For YNi2B2C (I4/mmm), the strain along [001] under uniaxial stress is sought that gives a volume per atom of 10.779 Å³ to within 0.007 Å³. Each setting is evaluated with MACE-MPA-0 in MACE 0.3.16. Runs can be carried out at -3, -2, -1 and 0 %, and at no other settings.

Starting at 0 %, the calculation returns 10.838 Å³. It is known that stretching a crystal usually gives it more volume. With the current value too high, the search therefore continues at -2 %, where the result is 10.763 Å³. Since the results at -2 % and 0 % bracket the target, -1 %, which lies between them, is tried next and yields 10.799 Å³. The target 10.779 Å³ falls between the results for -2 % and -1 %, which are adjacent settings. Both miss the tolerance. Closest: -2 %, at 10.763 Å³. A straight line between the two results crosses the target near -1.6 %.